Question: which of 14 crystals of space group P-62m has a maximum atomic spin moment of 1.647 μB, within 0.100 μB? The maximum atomic spin moment is calculated with PBEsol in Quantum ESPRESSO, one candidate at a time.

For each candidate, the density of states near the Fermi level from earlier calculations is as follows.

```
candidate    DOS within 0.2 eV of the Fermi level (states/eV per atom)
FeRhGe                                                           0.704
V3As2Se3                                                         0.758
CrGaP                                                            0.786
Nb3Co3SiGe2                                                      0.774
NbMnSi                                                           0.678
V3P2Se3                                                          0.811
MnFeAs                                                           0.562
Co5Cu                                                            0.731
ScV3As5                                                          0.806
MnPdGe                                                           0.355
MnRuAs                                                           0.486
MnRhGe                                                           0.504
V3Sb2Se3                                                         0.771
MnAuP                                                            0.756
```

Among crystals of space group P-62m, a higher density of states near the Fermi level mostly goes with a smaller maximum atomic spin moment, according to earlier results. The choice of the next candidate follows this trend.

The first candidate is ScV3As5. Its maximum atomic spin moment comes out as 0.892 μB.

Below target, so the next choice is Co5Cu, with a lower density of states near the Fermi level of 0.731 states/eV per atom. It yields 1.686 μB.

This meets the target within the tolerance, and the search among the crystals ends here.